The goal is the biaxial strain in the (001) plane that brings the minimum direct gap of HfTi3O8 (Immm) to 2.091 eV, with a tolerance of 0.005 eV. The runs use PBEsol in VASP 6.6.1. For this question, the workflow performs runs at 0, +0.75, +1.5 and +2.25 % and at no intermediate setting.

At +2.25 %, the first calculation yields 2.023 eV.

The opening run at the extreme setting falls short of the target. This leaves settings on one side only, and +0.75 % comes next, with a result of 2.090 eV. The target of 2.091 eV is met within the tolerance, so no further run is needed.